# Solution: tuning the mean nearest-neighbour distance of BN (single layer) through the share of B replaced by Al

The task is to find the share of B replaced by Al that brings the mean nearest-neighbour distance of BN (single layer) to 1.6109 Å within 0.0200 Å. I use LDA in VASP 6.6.1 for each run. Only the following settings can be computed: 0, 25, 50, 75 and 100 %.

At 100 % I obtain 1.7887 Å.

Starting from the extreme setting gave a value that is too high, so I move inward to 75 %. The result is 1.6099 Å.

The result lies within the tolerance, and I end the search.

For exactly 1.6109 Å, interpolation between my runs gives about 75.1 %.